Which of 13 crystals of space group P-62m has a density of 4.13 g/cm³, within 0.40 g/cm³? We calculate the density one candidate at a time with PBEsol in VASP 6.6.1. The table lists the mean atomic mass of each candidate, which is already known.

```
candidate   mean atomic mass (u)
CoMoGe                      75.8
Fe6Ge2B                     54.6
Ta5NbN6                     90.1
CaAgGe                      73.5
LaPdSn                     121.3
Zr6NiSn2                    93.7
Na2Nb3TeS6                  53.7
NaSrAs                      61.8
Li6FePb2                    56.9
Re3S3N2                     85.4
Ta2NbC3                     81.8
PdPt6Si2                   148.1
CaAuGe                     103.2
```

We choose candidates using a trend from earlier results for crystals of space group P-62m: where the mean atomic mass is higher, the density is mostly higher. We start with Li6FePb2, which gives 5.07 g/cm³. This is too high, so we move to a crystal with a lower mean atomic mass: Na2Nb3TeS6, with 53.7 u. It gives 4.40 g/cm³. This is the crystal we look for, and no further candidates are needed.